The question is which thickness of a film with (10-10) faces gives ZrN (NiAs type) a mean nearest-neighbour distance of 2.253 Å, to within 0.003 Å, and it is answered by PBE calculations in VASP 6.6.1. Calculations are available only at 5.5, 8.3, 11.1 and 13.8 Å, so the answer has to be chosen from among these settings.

The first run, at 8.3 Å, gives 2.243 Å.
Since the result is too low and a single point gives no direction, a second run at 5.5 Å is needed. It yields 2.207 Å.
That step went the wrong way, so the next run is at 11.1 Å, in the opposite direction, and gives 2.254 Å.
This is within the tolerance, so the search ends here after three runs.